Ce2SiSnO8 (I-4m2): finding the biaxial strain in the (110) plane that gives the wanted band gap

We want the band gap of Ce2SiSnO8 (I-4m2) to be 1.382 eV, give or take 0.005 eV. The setting we change is the biaxial strain in the (110) plane. Each run is a PBE calculation in VASP. Pick from -2, -1, 0, +1 and +2 %. Those are the only settings we can run.

First run: at +1 %, we get 1.307 eV. Too low. We do not yet know which way the setting should move. A second run at -1 % gives 1.359 eV. The linear estimate from the last two runs is about -1.9 %. The nearest setting is -2 %. There we get 1.379 eV. That is within the tolerance, so the search stops here.